### Finding the strain along [001] under uniaxial stress at which LiPd2Ge (Heusler) reaches a target maximum zone-centre phonon frequency without LO shift

Calculations with PET-MAD-S 1.6 in UPET are used to determine the strain along [001] under uniaxial stress at which the maximum zone-centre phonon frequency without LO shift of LiPd2Ge (Heusler) equals 397.33 cm⁻¹, within a tolerance of 0.50 cm⁻¹. Calculations can be carried out only at the following settings: -3, -2, -1 and 0 %.

We begin at 0 % and obtain 392.32 cm⁻¹. An extreme setting was tried first. Its result falls short of the target, which leaves settings on one side only. Next: -1 %, with 394.54 cm⁻¹. The last two runs suggest, by a linear estimate, a setting of about -2.3 %. The closest one available is -2 %, and it yields 397.53 cm⁻¹. With 397.53 cm⁻¹ at -2 %, the target is met.